At which pressure does the lattice parameter b of Ce3ZrO8 (C2/m) come to 3.7750 Å, within 0.0050 Å? We find out with PBEsol in VASP 6.6.1. Only a fixed set of settings is available: 0, 5, 10 and 20 GPa.

We begin with 5 GPa. This gives 3.7426 Å.

Here pressure usually shortens the lattice parameters. Our result is too low, so 0 GPa is the sensible next step. It yields 3.7722 Å.

This meets the target of 3.7750 Å. The search ends.